Search over biaxial strain in the (001) plane for Nb4N3 (I4/mmm). Goal: volume per atom 11.149 Å³ ± 0.030 Å³. Each run uses PBEsol in GPAW. Runs are available only at -3.6, -2.4, -1.2 and 0 %.

Starting at 0 %, the calculation gives 11.596 Å³. The result so far is too high, and stretching a crystal usually gives it more volume. This points to −1.2 %, which gives 11.379 Å³. A straight line through the last two runs reaches the target at about −2.5 %. The nearest available setting, −2.4 %, gives 11.164 Å³. The target was 11.149 Å³. This result is within tolerance, and the search stops here.